Determination of the share of Mo replaced by W at which MoSn2 (P6_222) attains a prescribed lattice parameter a

For MoSn2 (P6_222), the share of Mo replaced by W is sought at which the lattice parameter a amounts to 5.1823 Å, with a tolerance of 0.0007 Å. Calculations with PET-OMAD-S in UPET 0.3.1 serve to find it. The settings open to calculation are restricted to 0, 33.3, 66.7 and 100 %.

The starting point is 0 %, for which 5.1861 Å is found. A value that is too high was obtained in the first run, which used the end point of the range of settings. The remaining settings all lie on one side of it, and 66.7 % is taken next. It gives 5.1788 Å. A linear estimate from the last two runs places the target at about 35 %. The run is therefore made at 33.3 %, the nearest available setting, and yields 5.1824 Å. At 33.3 %, a value of 5.1824 Å is obtained, which meets the target. In all, three runs were required.